Calculations at the r2SCAN level in the unnamed code were used to locate the shear strain ε_xy at which BAs (zinc blende) attains a minimum direct gap of 3.22 eV, to within 0.02 eV. Runs can be carried out only at 0, +0.29, +0.57, +0.86, +1.14, +1.43, +1.71 and +2 %, with no intermediate settings.

We began at +1.71 %, which yields 3.03 eV. The result lies below the target. Because the direction of change is not yet known, a second run at +0.86 % was performed, which gives 3.23 eV. The result lies close enough to 3.22 eV to fall within the tolerance, and no further runs are needed.